### Identifying a crystal with a set mean nearest-neighbour distance among crystals of space group P-6m2

Among 10 crystals of space group P-6m2, we search for one with a mean nearest-neighbour distance of 2.145 Å within 0.030 Å. Candidates are computed one by one using PBE in VASP.

Below, the candidates are listed with their known mean atomic mass.

```
candidate  mean atomic mass (u)
V6AlSiC4                   34.1
InAgAu3Bi                 170.4
TaWBC                      96.9
Zr6AlSiC4                  54.2
SiCO4                      17.3
HfNbMoC                    94.8
Ag2BiSb                   136.6
LiScO2                     21.0
TaNb6P7                    68.2
ScGaIn2O6                  44.0
```

Guided by earlier results for crystals of space group P-6m2, in which a higher mean atomic mass mostly accompanies a larger mean nearest-neighbour distance, the search picks candidates accordingly.

Starting with HfNbMoC yields 2.385 Å. Since the value is too high, TaNb6P7 is tried next, having a lower mean atomic mass of 68.2 u. It yields 2.545 Å. The result for TaNb6P7 moved away from the target, against the rule of thumb, so mean atomic mass is not the only factor. The search continues. A lower mean atomic mass is needed, and LiScO2 (21.0 u) is calculated next, returning 2.063 Å. Linear estimation from the latest pair suggests a mean atomic mass near 29.0 u, so V6AlSiC4 (34.1 u) is next, yielding 2.130 Å. After four runs, V6AlSiC4 is found to give 2.130 Å, which meets the target.